The task is to find, among 9 crystals of two elements, one whose density is 7.412 g/cm³, within 0.200 g/cm³. Candidates are calculated one after another with revPBE+D3(BJ) in GPAW 26.7.0.

The mean atomic mass of each candidate is already known and listed below:

| candidate | structure | mean atomic mass (u) |
|---|---|---|
| ScGa3 | Cu3Au type | 64 |
| MnS | rock salt | 43 |
| InAs | zinc blende | 95 |
| HgS | zinc blende | 116 |
| ScS | rock salt | 39 |
| PtS2 | CdI2 type | 86 |
| Cu3Au | Cu3Au type | 97 |
| MoSe2 | P6_3/mmc | 85 |
| AlN | rock salt | 20 |

Among crystals of two elements, a higher mean atomic mass has mostly gone with a higher density in earlier results, and this guides which candidate we try.

First up is PtS2, which gives 8.738 g/cm³.

The value is above the target. A lower mean atomic mass is therefore sought, and ScGa3 (64 u) is calculated next, giving 6.472 g/cm³.

That's too low, so next is a crystal with a higher mean atomic mass: MoSe2, at 85 u. It gives 7.428 g/cm³.

This is the crystal we were looking for, so the search ends here.